At which biaxial strain in the (010) plane does the mean nearest-neighbour distance of TiSiO4 (Cmmm) come to 1.8172 Å? The answer is found by calculations with rigid-ion Morse in LAMMPS. A deviation of up to 0.0020 Å is accepted. The available settings are limited to -2.25, -1.5, -0.75 and 0 %.

The first run is at 0 %. It gives 1.8408 Å. The current value is too high. It is known that stretching a crystal usually moves its atoms apart. The search therefore moves to -0.75 %, which gives 1.8295 Å. A linear estimate from the last two runs puts the target near -1.57 %. The closest setting that can be used is -1.5 %. It gives 1.8182 Å. This meets the tolerance. The workflow ends the search.